We want to find, among 9 single layers that contain chlorine, one with a work function of 5.26 eV, give or take 0.07 eV. I calculate the work function with PBEsol in Quantum ESPRESSO 7.5 for one candidate after the other.

The table below lists the mean nearest-neighbour distance for each candidate, taken from earlier calculations.

```
candidate  mean nearest-neighbour distance (Å)
Sc4CCl4O                                2.3702
VCrCl6                                  2.3297
FeCl2                                   2.4222
CoRuCl6                                 2.2426
FeRuCl6                                 2.3294
VFeCl6                                  2.3308
VCl3                                    2.3484
CoCl2                                   2.3827
ZrCl                                    2.6059
```

Earlier results for single layers that contain chlorine show that those with a larger mean nearest-neighbour distance mostly have a smaller work function, so I used that to guide the choice.

First came VFeCl6. Its work function came out at 6.13 eV. Since the result is above the target, I moved to a larger mean nearest-neighbour distance and took FeCl2 (2.4222 Å), which gave 5.29 eV. Since that is close enough to 5.26 eV, this crystal is the one the search was meant to find, and the search ends after two runs.